Exercise: which of 8 films with (11-20) faces that contain tellurium has an ionisation energy of 4.69 eV, within 0.02 eV? The ionisation energy is calculated with PBEsol in VASP, one candidate at a time. From earlier calculations, each candidate has a known band gap. The table gives them.

| candidate | crystal structure | film | band gap (eV) |
|---|---|---|---|
| Zn2HgTe3(11-20) | P3m1 | 8.8 Å | 1.26 |
| HgCdTe2(11-20) | P3m1 | 4.6 Å | 1.93 |
| SnPbTeS(11-20) | R3m | 8.6 Å | 0.81 |
| Mg3HgTe2S2(11-20) | P3m1 | 10.8 Å | 1.53 |
| MgCdTeS(11-20) | – | 8 Å, Te at the surface | 1.34 |
| ZnCd4Te5(11-20) | R3m | 9.1 Å | 1.49 |
| Pb2TeS(11-20) | R-3m | 8.7 Å | 1.06 |
| ZnCd4Te4Se(11-20) | R3m | 6.7 Å | 1.49 |

For films with (11-20) faces that contain tellurium, earlier results link the two properties: a larger band gap mostly comes with a higher ionisation energy. This tells us which candidate to try. The first candidate is HgCdTe2(11-20). Its ionisation energy comes out as 5.36 eV. The value is above the target. The next candidate should have a smaller band gap. We take SnPbTeS(11-20), whose band gap is 0.81 eV. The result is 4.54 eV. A linear estimate from the last two results gives a band gap of about 1.01 eV. Among the crystals left, Pb2TeS(11-20) is nearest, at 1.06 eV. There we get 4.73 eV. After three runs, the search ends without a match for 4.69 eV. The band gap we need lies between 0.81 eV and 1.06 eV. This follows from the results and the rule that guided the search. No untried candidate lies in that window. The closest value we found was 4.73 eV, for Pb2TeS(11-20).